In this exercise we look among 11 crystals that contain sulfur for one with a band gap of 0.70 eV, within 0.08 eV. The band gap is calculated for one candidate at a time with AM05 in ABINIT. The crystal structures used here had been relaxed beforehand with PBE.

Below you find the mean atomic mass of each candidate, taken as known before the search starts.

| candidate | mean atomic mass (u) |
|---|---|
| Ti4SN4O (Cm) | 29.6 |
| ZnS (zinc blende) | 48.7 |
| Pb6Se5S (C2/m) | 139.2 |
| ZnHg2Te2S (P3m1) | 125.6 |
| Mg2ZnTe2S (P3m1) | 66.9 |
| Ti2SN2 (Cmc2_1) | 31.2 |
| Zn6Te2SeS3 (P3m1) | 68.6 |
| MgHgS2 (P3m1) | 72.3 |
| Pb2TeS (P3m1) | 143.5 |
| Hg2TeS (P3m1) | 140.2 |
| CaHfSO2 (P4/mmm) | 56.5 |

For crystals that contain sulfur, earlier results suggest that a higher mean atomic mass mostly goes with a smaller band gap. This trend helps us decide which candidate to try next.

We start with Pb6Se5S, whose band gap comes out as 0.42 eV. Since we are below the target, the next candidate should have a lower mean atomic mass. We choose ZnHg2Te2S, whose mean atomic mass is 125.6 u, and get 0.00 eV. Against our expectation, the result for ZnHg2Te2S moved away from the target, a reminder that the mean atomic mass is only a rough guide. The search continues. Because the value is below the target, we look for a lower mean atomic mass and take MgHgS2 (72.3 u). Its result is 0.74 eV. This is the crystal we wanted, found after three runs.